The aim is to identify, among 8 crystals that contain sulfur, one with a formation energy of -0.543 eV/atom (within 0.050 eV/atom), calculating candidates one after another with PET-MAD-S 1.6+D3(BJ) in UPET. The table that follows gives the mean atomic mass of each candidate, known in advance.

```
candidate     structure  mean atomic mass (u)
Zn2GeSe2S2         Fmm2                 60.78
Hf4PtSe2S8           Cm                 88.23
GeSeS              C2/m                 61.22
Hg4Se3S              Cc                133.92
Sb2TeSeS           P2/m                 96.43
NaLiIn4Ag2S8         C2                 60.09
HfTiS4             P2/m                 59.10
NbIrS            Pmn2_1                105.73
```

Since, for crystals that contain sulfur, a higher mean atomic mass has mostly been found together with a higher formation energy, this trend served as a guide for the choice.

The search opens with Hg4Se3S, whose formation energy comes out at -0.247 eV/atom.

The value lies above the target. The search therefore moves to NbIrS, whose mean atomic mass of 105.73 u is lower, and obtains -0.514 eV/atom.

Because this result lies within the tolerance, this crystal is the one sought, identified after two runs.